Goal: the strain along [1-100] under uniaxial stress at which the volume per atom of SiO2 (P6_222) reaches 14.055 Å³, within 0.006 Å³. Calculations with PET-OMat-S in UPET answer this. At present, runs can be done only at -0.75, 0, +0.75 and +1.5 %.

The first result, at 0 %, is 14.017 Å³.

The value so far is too low. Since stretching a crystal usually gives it more volume, the next run used +0.75 %, which gave 14.056 Å³. This is within tolerance of the target, so the search ends.